Out of 8 crystals of space group I4/mmm that contain silicon we seek one whose Young's modulus is 99.3 GPa to within 10.0 GPa, computing the Young's modulus for one candidate at a time with PET-MAD-S 1.6 in UPET. Earlier calculations give the mean nearest-neighbour distance for every candidate, as the following table shows.

| candidate | mean nearest-neighbour distance (Å) |
|---|---|
| LaYSi | 3.080 |
| MoSi2 | 2.571 |
| Ti4AlSi3 | 2.744 |
| YNi2Si2 | 2.436 |
| YPd2Si2 | 2.534 |
| NaLi2Si | 2.812 |
| WSi2 | 2.595 |
| YFe2Si2 | 2.408 |

Earlier results for crystals of space group I4/mmm that contain silicon show that those with a larger mean nearest-neighbour distance mostly have a lower Young's modulus. This guides the choice of the next candidate.

The first run is for LaYSi and gives 73.2 GPa. The value is too low. We move to a smaller mean nearest-neighbour distance and take NaLi2Si (2.812 Å), which gives 54.5 GPa. The result for NaLi2Si moved away from the target, against the rule of thumb, so the mean nearest-neighbour distance is not all that counts. The search continues. Because the last result falls short of the target, Ti4AlSi3 is taken next for its smaller mean nearest-neighbour distance of 2.744 Å. Its result is 104.4 GPa. This value satisfies the tolerance, and the search among the crystals stops with this one.